This section describes a search among 12 crystals that contain arsenic for an effective hole mass of 0.90 mₑ (tolerance 0.07 mₑ). Candidates were calculated sequentially with PBE+D3(BJ) in VASP 6.6.1. The table below gives the band gap of each candidate, taken from earlier calculations.

```
candidate           band gap (eV)
AlGaSbAs (R3m)              0.403
Zn2AsI (R3m)                0.357
GaAs (zinc blende)          0.415
Al2AsPSe4S4 (P-4)           1.295
LiAsO2 (P4mm)               1.230
B4AsN3 (P-6m2)              0.398
Mg4AsI5 (I4/mmm)            1.046
AgAsH4O4 (P2/m)             0.979
Sb3AsSe3 (R3m)              0.757
As2CO5 (Imm2)               0.669
AlIn4SbAs2P2 (C2)           0.378
Nb2SbAsO8 (Pm)              2.391
```

The choice of the next candidate draws on earlier results for crystals that contain arsenic, in which a larger band gap was mostly accompanied by a larger effective hole mass.

The calculation for Mg4AsI5, the first candidate, gives 0.58 mₑ.

As the result falls short of the target, we turned to Al2AsPSe4S4, whose band gap is larger (1.295 eV). The calculated value is 0.91 mₑ.

This is the crystal sought, identified after two runs.